### The Debye temperature of crystals of space group Pc: locating a chosen value

To find which of 14 crystals of space group Pc reaches a Debye temperature of 396.7 K within 10.0 K, calculations with MACE-MPA-0 in MACE are made candidate by candidate. Values of the mean nearest-neighbour distance for all candidates are available from earlier calculations and appear below.

| candidate | mean nearest-neighbour distance (Å) |
|---|---|
| HfVO4 | 1.94 |
| Li2GeSnN2O2 | 1.88 |
| HfVSe4 | 2.59 |
| ZrHf3Si4 | 2.57 |
| NaLiAl2O4 | 1.87 |
| Si3Ge3Sn2 | 2.47 |
| Al4As3P | 2.43 |
| Mn2Fe2CoNiPt2 | 2.53 |
| Zn2SiGeSb4 | 2.63 |
| Li2MgSnS4 | 2.43 |
| Y3InO6 | 2.22 |
| HfVS4 | 2.44 |
| HfTiSe4 | 2.60 |
| ScIn3O6 | 2.14 |

For crystals of space group Pc, earlier results indicate that the Debye temperature is mostly lower where the mean nearest-neighbour distance is larger. The search uses this as a guide.

To begin with, HfTiSe4 is calculated and yields 226.9 K. With the result below the target, Y3InO6 is chosen for its smaller mean nearest-neighbour distance of 2.22 Å. It gives 438.7 K. Since the result is too high, the next candidate has a larger mean nearest-neighbour distance. This is Al4As3P, at 2.43 Å, and it gives 394.2 K. The crystal thus meets the target within the tolerance, and the search ended.